Which of 17 crystals that contain tellurium has a transverse speed of sound of 1.70 km/s, within 0.05 km/s? We answer this by calculating the transverse speed of sound with PET-OMAD-S in UPET, one candidate after the other. The table below lists the mean atomic mass of each candidate, which is already known.

| candidate | mean atomic mass (u) |
|---|---|
| Zn5Te2Se3 (R3m) | 82 |
| CaMgTe2 (P3m1) | 80 |
| Zn4TeSe2S (C2/m) | 72 |
| Pd2TeSe (P-6m2) | 105 |
| Ge2SnPbBi4Te10 (P1) | 144 |
| Ge2TeSe (Pm) | 88 |
| Hg5Te2Se3 (R3m) | 150 |
| AgInTe2 (R-3m) | 119 |
| Cd6Te3Se2S (P3m1) | 104 |
| BeCd4Te3Se2 (Imm2) | 100 |
| Sr4TeS3 (Pm-3m) | 72 |
| Zn2TeS (P3m1) | 73 |
| Zn2TeSe (R-3m) | 84 |
| MgZn3Te2S2 (P3m1) | 67 |
| Zn4CdTe5 (R3m) | 101 |
| ZnCd2Te3 (I-4m2) | 112 |
| K4Li4TeS3 (I4mm) | 34 |

Earlier results for crystals that contain tellurium show that those with a higher mean atomic mass mostly have a lower transverse speed of sound. This guides which candidate to try next.

For the first candidate, Hg5Te2Se3, the calculation gives 1.23 km/s.

The target lies above this result, so the search continues with ZnCd2Te3, which has a lower mean atomic mass of 112 u. It yields 1.70 km/s.

Since this matches 1.70 km/s within the tolerance, the search ends with this crystal.